For KTaO3 (cubic perovskite), the band gap depends on the pressure. Runs with PBEsol in VASP find the pressure that gives 2.08 eV, within 0.01 eV. The choice of setting is limited to 0, 5, 10, 15 and 20 GPa.

The first run, at 15 GPa, gives 2.21 eV.
The result lies above the target. A second run at 5 GPa is needed to find the direction. It gives 2.13 eV.
Drawing a straight line through the last two results points to about -1.2 GPa. The next run is at 0 GPa, the nearest possible. It gives 2.08 eV.
This is within the tolerance. The search ends.

Each run described above appears in the table, in the order in which it was made.

```
pressure (GPa)  band gap (eV)
15                       2.21
5                        2.13
0                        2.08
```